The target is a density of 6.155 g/cm³ for LaSb (rock salt), with a tolerance of 0.008 g/cm³. The setting varied is biaxial strain in the (001) plane, and each point is calculated with PBEsol in CP2K. No settings other than 0, +0.5, +1 and +1.5 % can be run.

Starting from 0 % gives 6.316 g/cm³. The current value is too high. It is known that stretching a crystal usually lowers its density. Accordingly, +1 % comes next and yields 6.204 g/cm³.

A straight line through the last two results puts the target near +1.44 %. We run the nearest available setting, +1.5 %, and get 6.149 g/cm³. This meets the target within the tolerance, which ends the search.